We have 10 crystals of space group P3m1, and we want the one whose band gap comes to 0.205 eV, give or take 0.050 eV. Each candidate gets its own PBE calculation in GPAW. These calculations use structures that were relaxed with a different method, LDA.

Here is the mean atomic mass of each candidate, known before the search starts.

| candidate | mean atomic mass (u) |
|---|---|
| AlGaIn4N6 | 53.34 |
| Ga3In2AuBi6 | 157.47 |
| CaZnO2 | 34.36 |
| Ga3In2AuAs6 | 90.44 |
| CdSiSb2 | 96.00 |
| InCoTeSe | 95.08 |
| ZnHgS2 | 82.52 |
| MgZn3O4 | 35.56 |
| In2AsP | 83.88 |
| MoC | 53.98 |

To choose the next candidate, we lean on earlier results for crystals of space group P3m1, which show that those with a higher mean atomic mass mostly have a smaller band gap.

Our first choice is CaZnO2, and we get 1.730 eV.

Too high. InCoTeSe, whose mean atomic mass is 95.08 u, is higher in mean atomic mass and gives 0.000 eV.

A straight line through the last two results puts the target at a mean atomic mass of about 87.88 u. Of the crystals left, Ga3In2AuAs6 comes closest with 90.44 u, and it gives 0.000 eV.

This is below the target. The next crystal is ZnHgS2, whose mean atomic mass of 82.52 u is lower. It gives 0.377 eV.

Linearly, the last two results point to a mean atomic mass near 86.13 u. The closest candidate still open is In2AsP at 83.88 u, which gives 0.190 eV.

So this crystal is the one we wanted, and we are done.